We sought, among 12 crystals that contain magnesium, a crystal with a band gap of 0.57 eV to within 0.07 eV. Candidates were calculated one after another with WC using GPAW 26.7.0. Structural relaxation had been carried out beforehand using r2SCAN.

Below, each candidate is listed together with its known mean atomic mass.

| candidate | mean atomic mass (u) |
|---|---|
| Mg3CdSeS3 (Amm2) | 45 |
| MgZrO3 (P4mm) | 33 |
| Mg3Zn3Se4S2 (P-4m2) | 54 |
| MgNi4S6 (R-3) | 41 |
| Mg2Cd2Te3S (Pmm2) | 86 |
| SrMg2AsP (P4mm) | 48 |
| MgZnO2 (Cm) | 30 |
| Mg3ZnS4 (C2/m) | 33 |
| MgPbSe2 (R-3m) | 97 |
| MgSiP2 (I-42d) | 29 |
| Mg2SeS (R3m) | 40 |
| CaMg2Bi2 (P-3m1) | 101 |

Among crystals that contain magnesium, a higher mean atomic mass has mostly been found together with a smaller band gap in earlier results, and the selection of candidates was guided accordingly. For MgZnO2, the first candidate, the calculation yields 1.89 eV. Since the result is too high, Mg2Cd2Te3S, whose mean atomic mass is higher at 86 u, was calculated next, giving 1.00 eV. As the result exceeds the target, we turned to a crystal with a higher mean atomic mass, namely CaMg2Bi2 (101 u), which yields 0.57 eV. With the tolerance met, this crystal is identified as the one sought.